## Screening sheets that contain selenium for a target effective hole mass

Which of 9 sheets that contain selenium has an effective hole mass of 0.44 mₑ, within 0.02 mₑ? The effective hole mass is calculated for one candidate at a time with PBEsol in GPAW. Structural relaxation preceded the calculations and was done with PBE.

Known values of minimum direct gap, from earlier calculations, are collected in the table below for all candidates.

| candidate | minimum direct gap (eV) |
|---|---|
| InSe | 1.808 |
| ZrHf2SeS5 | 1.002 |
| HfSe2 | 1.339 |
| Hf2PtSeS5 | 1.119 |
| Hf2TiSeS5 | 0.387 |
| MoSe2 | 1.425 |
| WSe2 | 1.561 |
| Hf2SnSeS5 | 1.195 |
| BiSbSe3 | 0.848 |

Earlier results for sheets that contain selenium show that those with a larger minimum direct gap mostly also have a larger effective hole mass. This guides the choice of candidates.

Starting with ZrHf2SeS5, the calculation gives 0.23 mₑ. This is too low, so a crystal with a larger minimum direct gap comes next: WSe2, whose minimum direct gap is 1.561 eV. It gives 0.43 mₑ. The target of 0.44 mₑ is met within the tolerance by this crystal, and no further candidates are needed.